**Tuning the density of Ti3VSi2Ge2 (Pmmm) by biaxial strain in the (001) plane**

The aim of this series is to determine at which biaxial strain in the (001) plane the density of Ti3VSi2Ge2 (Pmmm) reaches 5.459 g/cm³, within 0.010 g/cm³. Calculations with PET-MAD-S 1.6 in UPET are used to answer this. The runs are restricted to -1.6, -0.8, 0, +0.8 and +1.6 %, and no other settings are available.

The initial run was made at -0.8 % and produced 5.607 g/cm³. Because stretching a crystal usually lowers its density, a value that is too high indicates which side of the range to pursue. The run at +0.8 % was chosen on that basis and yields 5.505 g/cm³.

On a straight-line estimate through the last two results, the target lies at about +1.52 %. The next run was therefore made at +1.6 %, the nearest possible setting, and gave 5.455 g/cm³. This lies within the tolerance of the target, and the search is concluded after three runs.